# Search for a target volume per atom among crystals that contain ruthenium

Which of 12 crystals that contain ruthenium has a volume per atom of 13.8 Å³, within 0.1 Å³? The volume per atom is calculated with SCAN in VASP, one candidate at a time. Below, each candidate is listed with its known mean atomic mass.

```
candidate          structure  mean atomic mass (u)
GaRu               CsCl type                  85.4
RhRu                  P4/mmm                 102.0
BaRuO3      cubic perovskite                  57.3
RuWO4                   Cmmm                  58.2
AgRhRu2                 P3m1                 103.2
ZrNiRuSi2              I-4m2                  61.4
RuSi                   P2_13                  64.6
AgRu                 WC type                 104.5
Ru6SiGe2                 P-6                  86.6
ZrRu3C                 Pm-3m                  81.3
CoNi2RuSi8              Cmmm                  41.8
RuW                  WC type                 142.5
```

Among crystals that contain ruthenium, a higher mean atomic mass has mostly gone with a larger volume per atom in earlier results. The search uses this to pick the next candidate.

For CoNi2RuSi8, the first candidate, the volume per atom comes out as 13.2 Å³.

Since the value is below the target, BaRuO3 is chosen for its higher mean atomic mass of 57.3 u. Its result is 12.9 Å³.

Against expectation, BaRuO3 gives a value further from the target. The mean atomic mass is not the whole story, and further candidates follow. Since the value is below the target, ZrRu3C is chosen for its higher mean atomic mass of 81.3 u. Its result is 13.3 Å³.

A straight line through the last two results puts the target at a mean atomic mass of about 111.3 u. AgRu comes nearest among those left, at 104.5 u, and gives 15.3 Å³.

A straight line through the last two points suggests a mean atomic mass of about 87.1 u, so Ru6SiGe2, with 86.6 u, is next. It gives 13.8 Å³.

The search ends with this crystal, which meets the target of 13.8 Å³ after five runs.